I was looking for one among 14 crystals of three elements with a maximum atomic spin moment of 1.7 μB, to within 0.1 μB. Each candidate was calculated in turn in VASP using PBEsol.

For each candidate, the volume per atom from earlier calculations is shown in the table.

\begin{tabular}{lr}
\hline
candidate & volume per atom (Å³) \\
\hline
TiCr4C5 (R-3m) & 8.58 \\
Nd2CuS4 (I4/mmm) & 20.12 \\
MnAl2Ni3 (P4/mmm) & 11.76 \\
MnPtAs (half-Heusler) & 17.32 \\
PrCdAu2 (Heusler) & 21.28 \\
MgMnGe (P4/nmm) & 15.73 \\
CoNiCu (C2) & 10.69 \\
MnHg2Pb2 (Fmmm) & 25.31 \\
Co2NiO4 (spinel) & 9.04 \\
Mn2FeCo (Heusler) & 10.84 \\
GaFe2Au (Heusler) & 13.35 \\
MnWO4 (Cmmm) & 10.69 \\
Hg2Re2O7 (Fd-3m) & 12.66 \\
SrEuTl4 (P-6m2) & 29.54 \\
\hline
\end{tabular}

Earlier results for crystals of three elements showed that those with a larger volume per atom mostly had a larger maximum atomic spin moment, so I used that to guide the choice.

First I calculated Co2NiO4. Its maximum atomic spin moment was 1.2 μB. The result was below the target, so the next candidate needed a larger volume per atom. I chose CoNiCu (10.69 Å³), which gave 1.6 μB. That was within the tolerance of the target, so this crystal was the one I was looking for.